Which biaxial strain in the (0001) plane brings the in-plane stress of Mg5Hg3SeS7 (P3m1) to −1.8 GPa, within 0.2 GPa? SevenNet-l3i5 calculations in SevenNet give the answer. We can run at -2, -1, +1 and +2 % only.

First run at +1 %: 0.9 GPa.

The current result is too high. This points to −2 %, because more stretching needs more tensile stress, and the run at −2 % gives −1.8 GPa.

That is close enough to the target of −1.8 GPa, and the search stops after two runs.